The aim is to identify the pressure for which CdHgS2 (P3m1) exhibits a minimum optical phonon frequency of 21.4 cm⁻¹ within 0.8 cm⁻¹. The calculations employ PBEsol as implemented in Quantum ESPRESSO 7.5. The set of settings at which runs were possible comprises 0, 2, 4 and 6 GPa and no others.

An initial calculation at 6 GPa yields 14.6 cm⁻¹. A result that is too low at the outermost setting leaves only one direction open. The subsequent run therefore used 2 GPa, for which the value was 26.5 cm⁻¹. The straight line through the preceding two runs meets the target at roughly 3.7 GPa. At the nearest available setting, 4 GPa, the result is 21.7 cm⁻¹. This falls within the tolerance, and the search is accordingly concluded.